I searched for the pressure at which the calculated product of resistivity and mean free path of CuPd (CsCl type) equals 8.09 ×10⁻¹⁶ Ω m² within 0.03 ×10⁻¹⁶ Ω m². All runs used PBEsol in VASP 6.6.1. Only a fixed set of settings could be run, namely 0, 3, 6 and 12 GPa.

A first run at 0 GPa resulted in 8.71 ×10⁻¹⁶ Ω m². At the extreme setting used first, the result came out too high. This left settings on one side only, and the following run, at 3 GPa, gave 8.53 ×10⁻¹⁶ Ω m².

A straight line through the last two runs reaches the target at about 10.3 GPa. The nearest available setting is 12 GPa, and it gave 8.10 ×10⁻¹⁶ Ω m². With this value inside the tolerance, I ended the search, having made three runs.